**The band gap of ZnO (zinc blende) as a function of thickness of a film with (110) faces**

At what thickness of a film with (110) faces is the band gap of ZnO (zinc blende) equal to 1.341 eV, within 0.020 eV? We settle this with LDA calculations in CP2K. The geometries come from an earlier relaxation with PBE. Calculations can be done at 4.9, 6.5, 8.2 and 9.8 Å and at no other settings.

A first run at 9.8 Å comes out at 1.106 eV. We started at the edge of the range and landed too low. From here the search can only go one way, so we try 6.5 Å. This gives 1.338 eV. This lands close enough to 1.341 eV, and we stop.